Matching a target maximum gap near the Fermi level among point defects in crystals that contain silicon

Among 11 point defects in crystals that contain silicon, we look for one with a maximum gap near the Fermi level of 3.288 eV, within 0.100 eV, calculating each candidate separately with PBEsol in the unnamed code. Earlier calculations give the change in volume per atom for every candidate, as shown in the table.

\begin{tabular}{lrrr}
\hline
candidate & crystal structure & defect & change in volume (\%) \\
\hline
SiC & zinc blende & S-doped, cell of 54 atoms & 1.65 \\
MgCdSiSnO6 & R3 & Sb-doped, cell of 40 atoms & 5.20 \\
Si2CO6 & C2 & 25\% Sb & 8.08 \\
CaSiO3 & cubic perovskite & Bi-doped, cell of 40 atoms & 9.21 \\
SiGe4 & I-4m2 & P-doped, cell of 30 atoms & 0.21 \\
ZnGa2SiAs4 & I-42m & Cd-doped, cell of 40 atoms & 0.88 \\
MgSiP2 & I-42d & In-doped, cell of 40 atoms & -0.04 \\
In2Si2O7 & Fd-3m & Zn-doped, cell of 44 atoms & -0.80 \\
CdSiAs2 & I-42d & Hg-doped, cell of 40 atoms & 0.08 \\
SiO2 & P3\_221 & Ge-doped, cell of 27 atoms & 6.24 \\
Ca2SiO4 & I4/mmm & H-doped, cell of 35 atoms & 1.01 \\
\hline
\end{tabular}

Within point defects in crystals that contain silicon, those with a larger change in volume per atom have mostly shown a larger maximum gap near the Fermi level in earlier results, and this guides the search.

1. The first candidate is In-doped MgSiP2, and its maximum gap near the Fermi level comes out as 1.154 eV.
2. This is too low, so a crystal with a larger change in volume per atom is tried next: Sb-doped MgCdSiSnO6, whose change in volume per atom is 5.20 %. It gives 1.622 eV.
3. The result lies below the target. The next candidate therefore has a larger change in volume per atom: Bi-doped CaSiO3, at 9.21 %, which gives 3.320 eV.

This is the crystal that was sought, and no further candidates need to be checked.